Among crystals of space group Pm: which crystal has the effective electron mass we need

Our candidates are 8 crystals of space group Pm. The goal is an effective electron mass of 0.21 mₑ, within 0.01 mₑ. Each calculation uses r2SCAN+D4 in the unnamed plane-wave code and covers one crystal.

First, the band gap of every candidate. Earlier calculations give these values:

```
candidate	band gap (eV)
MgZnCd2S4	2.25
Bi4SeS5	0.96
Zn4Cd4TeSe3S4	0.95
MgZnCd2Te4	1.63
Zn8TeSe3S4	1.31
BiSbAsPO8	3.99
In4Se3S	0.95
In4TeSe2S	0.86
```

Among crystals of space group Pm, a larger band gap mostly goes with a larger effective electron mass, according to earlier results. That helps us pick the next candidate.

The first candidate is Zn4Cd4TeSe3S4. Its effective electron mass comes out as 0.14 mₑ. This is too low, so we go to a crystal with a larger band gap. That is Zn8TeSe3S4, with 1.31 eV. Its result is 0.16 mₑ. From the last two results, a straight line points to a band gap of roughly 2.21 eV. We take MgZnCd2S4, with 2.25 eV, as the closest. It gives 0.21 mₑ. The search is over after three runs: this crystal is the one we were looking for.